## Looking through crystals that contain aluminium for the right volume per atom

Which of these 16 crystals that contain aluminium has a volume per atom of 26.425 Å³, within 0.900 Å³? We calculate the volume per atom one candidate at a time with r2SCAN in VASP 6.6.1. Here is the mean atomic mass of each candidate, which we already know:

```
candidate      structure  mean atomic mass (u)
KAlTeS              Pmm2                  56.4
ZnAlGaO4             I-4                  32.3
AlIn3As4            Amm2                  83.9
AlCuO2          P6_3/mmc                  30.6
AlCuGe      half-Heusler                  54.4
TiAlCu6             Pmm2                  57.0
Al5Cu3Ag2             Cm                  54.1
Al2GaInP4            R3m                  45.3
LaLuAl2O6          I-42m                  46.4
AlGaInN3            I4mm                  42.3
LaLuYAlO6             R3                  52.6
Al2Ga2Sb3P            Pm                  73.7
Al6SbAs2P3            Pm                  43.9
Cs2AlTlCl6        P4/mmm                  71.0
Al4Ni2PtIr          Pmm2                  76.6
Sr2AlBiO6          Fm-3m                  50.7
```

In earlier results for crystals that contain aluminium, those with a higher mean atomic mass have tended to show a larger volume per atom, and we use that to choose the next candidate.

Starting with Al4Ni2PtIr, we get a volume per atom of 12.883 Å³. Since we fell short, the next candidate is AlIn3As4, whose mean atomic mass is higher at 83.9 u. It comes out at 26.973 Å³. That matches the target of 26.425 Å³, so this crystal is our answer and the search is done.